The question here is which of the 11 crystals of space group I-4 comes to a band gap of 3.17 eV, to within 0.20 eV. Calculations are done one candidate at a time, with LAK in VASP. Structures were taken as relaxed with PBEsol prior to the calculations reported here.

Each candidate's mean atomic mass, known in advance, is as follows.

| candidate | mean atomic mass (u) |
|---|---|
| BaSrMo2O8 | 45 |
| BaSrHfSnO6 | 62 |
| GaInAg2Te4 | 114 |
| TiSnSe4 | 80 |
| ZrHfGe2O8 | 45 |
| Si5GeN8 | 23 |
| NaLiAsPN4 | 24 |
| Ga2CdS4 | 54 |
| ZnAl2Se4 | 62 |
| In2CdS4 | 67 |
| Al2CdS4 | 42 |

The choice was guided by earlier results for crystals of space group I-4: where the mean atomic mass is higher, the band gap is mostly smaller.

The first candidate is NaLiAsPN4, with a band gap of 4.87 eV. With the result too high, the next choice is Ga2CdS4, which has a higher mean atomic mass (54 u). The calculation gives 3.24 eV. Ga2CdS4 gives 3.24 eV and so meets the target. In all, two runs were needed.